## How the volume per atom of ZnSiPbS4 (R3m) depends on pressure

At what pressure does the volume per atom of ZnSiPbS4 (R3m) come to 20.528 Å³, to within 0.200 Å³? I looked for it with optB88-vdW, run in CP2K 2026.2. Any run would have to use one of 0, 1.5, 3, 4.5 and 6 GPa.

Starting at 0 GPa, I got 23.588 Å³. Right now the value is too high. Since pressure lowers the volume per atom, I moved to 1.5 GPa. The value there is 22.480 Å³.

A linear estimate through the last two runs points to about 4.1 GPa. 4.5 GPa is the nearest setting available, and it gives 21.081 Å³. From the last two runs, a linear estimate gives about 5.7 GPa. The closest available choice is 6 GPa. The result there is 20.556 Å³. That is within the tolerance, so the search stops here.